### CsTiCl3 (cubic perovskite): reaching a target volume per atom by varying the share of Cl replaced by I

The volume per atom of CsTiCl3 (cubic perovskite) depends on the share of Cl replaced by I. Which share of Cl replaced by I gives 33.7 Å³, within 0.6 Å³? PBEsol calculations in CP2K 2026.2 are used to find out. Runs are available only at 0, 33.3, 66.7 and 100 %.

The search starts at 33.3 %. The result is 29.9 Å³. Too low. A second run at 0 % shows which way to go. It gives 25.5 Å³.

The last two runs, joined by a straight line, point to about 62 %. The closest available setting is 66.7 %, which gives 33.8 Å³. That is close enough to 33.7 Å³. Search done after three runs.

The runs above are collected in the following table, oldest first.

| share replaced (%) | volume per atom (Å³) |
|---|---|
| 33.3 | 29.9 |
| 0 | 25.5 |
| 66.7 | 33.8 |